This section determines, by PET-OMat-S calculations in UPET 0.3.1, the pressure that brings the density of TaSbO5 (I4mm) to 5.005 g/cm³ within 0.010 g/cm³. Calculations are available only at the following settings: 0, 1.5, 3 and 4.5 GPa.

The search begins at 0 GPa, where the value obtained is 4.811 g/cm³. It is known that pressure raises the density. With the present value too low, the next run uses 3 GPa and gives 4.940 g/cm³. Assuming a straight line through the last two results, the target lies near 4.5 GPa. The run is made at the closest available setting, 4.5 GPa, and gives 5.003 g/cm³. With this result the target of 5.005 g/cm³ is reached within the tolerance, and the search stops.